The maximum zone-centre phonon frequency without LO shift of crystals of space group Cmmm that contain germanium and the search for a specified value

The question addressed is which of 9 crystals of space group Cmmm that contain germanium reaches a maximum zone-centre phonon frequency without LO shift of 290.23 cm⁻¹, within 5.00 cm⁻¹. The maximum zone-centre phonon frequency without LO shift is obtained candidate by candidate from PBEsol calculations in VASP.

Earlier calculations provide the volume per atom for every candidate, as given in the following table.

\begin{tabular}{lr}
\hline
candidate & volume per atom (Å³) \\
\hline
Ge3SnO8 & 10.1 \\
VGeO4 & 9.6 \\
TiNbGe2 & 16.0 \\
ZrGe2SnO8 & 11.0 \\
GeTeO4 & 11.9 \\
TiGe2SnO8 & 10.4 \\
Si2GeSnO8 & 9.3 \\
HfGe2SnO8 & 10.9 \\
ZrGeO4 & 11.1 \\
\hline
\end{tabular}

Since earlier results for crystals of space group Cmmm that contain germanium show a lower maximum zone-centre phonon frequency without LO shift mostly where the volume per atom is larger, the candidates are chosen with this in view.

1. HfGe2SnO8 is calculated first. Its maximum zone-centre phonon frequency without LO shift is 796.32 cm⁻¹.
2. As the result exceeds the target, the next candidate should have a larger volume per atom. TiNbGe2, at 16.0 Å³, is chosen and yields 288.62 cm⁻¹.

The search among the crystals is therefore complete, with this crystal meeting the target of 290.23 cm⁻¹.